Searching crystals of space group Pmm2 that contain palladium for a target formation energy

There are 11 crystals of space group Pmm2 that contain palladium to choose from. We want a formation energy of -0.1089 eV/atom, with a tolerance of 0.0050 eV/atom. VASP computes one candidate at a time with PBE. The volumes per atom below are taken from earlier calculations, one per candidate.

```
candidate    volume per atom (Å³)
Au5PdSn2                     19.0
Pd2PtRuSi8                   15.9
Ag5PdSn2                     18.8
MnFe2CoPd8                   14.5
Ag2PdSn                      18.2
Fe3Ni4Pd4Pt                  13.2
Cu2AuPdSn4                   20.9
Fe3CoNi5Pd3                  12.3
MnFe3CoPd3                   13.6
Co4Pd8PbSb3                  15.9
Cu5PdSn2                     14.9
```

For crystals of space group Pmm2 that contain palladium, volumes per atom and formation energies mostly move in opposite directions in earlier results. So a larger volume per atom points to a lower formation energy. The choice follows this rule.

1. The first candidate is Fe3Ni4Pd4Pt. Its formation energy comes out as -0.0938 eV/atom.
2. The result lies above the target. So we move to a larger volume per atom. MnFe3CoPd3, with 13.6 Å³, gives 0.0080 eV/atom.
3. The value for MnFe3CoPd3 moved further from the target. The tendency with volume per atom does not hold here. The search proceeds. As the value is too high, Ag2PdSn is calculated next, its volume per atom being larger at 18.2 Å³. The result is -0.1739 eV/atom.
4. The value is too low. We choose Pd2PtRuSi8, whose volume per atom is smaller, at 15.9 Å³. It returns -0.3183 eV/atom.
5. Pd2PtRuSi8 did not behave as expected. Its value moved away from the target. The volume per atom alone does not decide the result. We continue. Since the result falls short of the target, the next choice is MnFe2CoPd8, whose volume per atom of 14.5 Å³ is smaller. It yields -0.1120 eV/atom.

This crystal meets the target of -0.1089 eV/atom. The search stops here.